# Screening crystals that contain tantalum for a target density of states near the Fermi level

The task is to find which of 11 crystals that contain tantalum has a density of states near the Fermi level of 0.63 states/eV per atom, within 0.03 states/eV per atom. The density of states near the Fermi level is calculated for one candidate at a time with vdW-DF-cx in SIESTA 5.4.2.

Earlier calculations give the mean nearest-neighbour distance of each candidate, listed below.

```
candidate     structure  mean nearest-neighbour distance (Å)
Hf2TaNbSi4         Pmmm                               2.6365
TaMoTe2S2         P-6m2                               2.6325
HfTa2Nb2N5         R-3m                               2.2016
HfTiTa2Si4          R3m                               2.5652
ZrTa2       cubic Laves                               2.9178
TaWC               P3m1                               2.1444
Ta5NbPtIr          Pmm2                               2.6310
TaRhWMo           F-43m                               2.7322
TaC               P-62m                               2.1563
TaNbN2           P4/mmm                               2.1990
TaWMoP3              Cm                               2.4639
```

In crystals that contain tantalum, the density of states near the Fermi level is mostly higher when the mean nearest-neighbour distance is larger, as earlier results show. The search uses this trend to pick candidates. The first run, for ZrTa2, yields a density of states near the Fermi level of 1.92 states/eV per atom. With the value too high, TaC follows, with a smaller mean nearest-neighbour distance of 2.1563 Å. It yields 0.65 states/eV per atom. The result is close enough to the target, and the search stops at this crystal.